Goal: a minimum direct gap of 1.381 eV (tolerance 0.030 eV) among 10 sheets that contain bismuth. Method: vdW-DF-C09 in SIESTA, one candidate per run.

The mean nearest-neighbour distance of each candidate is known from earlier calculations and is listed below.

| candidate | form | mean nearest-neighbour distance (Å) |
|---|---|---|
| YBi2SbS6 | 2 layers | 2.7011 |
| GeBi2Te2Se2 | single layer | 2.9307 |
| BiSbSe3 | parallel, Se over Sb | 2.8806 |
| PbBi2Te4 | single layer | 3.1340 |
| BiSbTe3 | single layer | 3.0594 |
| GeBi2Te4 | 2 layers | 3.0450 |
| SrBi2Te4 | single layer | 3.1575 |
| SnBi2Te4 | single layer | 3.1072 |
| GeBi2Te3Se | single layer | 2.9982 |
| Bi2Te3 | single layer | 3.1051 |

For sheets that contain bismuth, earlier results show that a larger mean nearest-neighbour distance mostly goes with a larger minimum direct gap, and I choose the next candidate on that basis. I started with YBi2SbS6 and obtained 0.959 eV. To bring the value up, I picked BiSbSe3, with a larger mean nearest-neighbour distance (2.8806 Å), and got 0.556 eV. For BiSbSe3 the value moved the wrong way, so the mean nearest-neighbour distance is only a rough guide. The search continued. To bring the value up, I picked SrBi2Te4, with a larger mean nearest-neighbour distance (3.1575 Å), and got 1.388 eV. With this result inside the tolerance, I have found the crystal, after three runs.